**Searching among crystals of three elements for a given bulk modulus**

Among 11 crystals of three elements, which reaches a bulk modulus of 70.0 GPa to within 7.0 GPa? Unnamed-code calculations with PBEsol, one candidate at a time, will tell. Earlier calculations give the following volumes per atom for the candidates.

```
candidate,structure,volume per atom (Å³)
LiPbAs,P4_2/mmc,27.21
Rh2WMo,P4/mmm,14.35
ZnNiPb2,P-3m1,20.66
Nb3AlC2,P6_3/mmc,13.20
Na3BrCl2,P-6m2,23.59
LaSi2Ge2,P-3m1,21.05
NiCu2Sn,Amm2,13.27
ThCo2H2,P6/mmm,10.80
Ga2AsP,R-3m,17.55
Ge3Sn3N8,R-3m,11.58
ZrCuN2,P3m1,11.67
```

Earlier results for crystals of three elements show that those with a larger volume per atom mostly have a lower bulk modulus. This guides the choice of candidates.

We start with Nb3AlC2 and obtain 213.7 GPa.

The value exceeds the target, so the next candidate has a larger volume per atom. LaSi2Ge2, at 21.05 Å³, gives 75.3 GPa.

That is the crystal sought. Search complete after two runs.